# Tuning the minimum direct gap of SnS2 (I-42d) by thickness of a film with (110) faces

For SnS2 (I-42d), the question was at which thickness of a film with (110) faces its minimum direct gap would equal 2.01 eV, to within 0.01 eV. Runs with MS2 in VASP were made to answer it. The crystal structures had been relaxed with r2SCAN before these calculations were made. Runs were possible at 7.8, 9.7, 11.7 and 13.6 Å and at no intermediate or further settings.

A first run was made at 13.6 Å and gave 1.95 eV. Since the first run was at the limit of the range and gave too low a value, every remaining candidate lay on one side of it. The following run used 9.7 Å and returned 2.01 eV. This met the target within the tolerance, which concluded the search.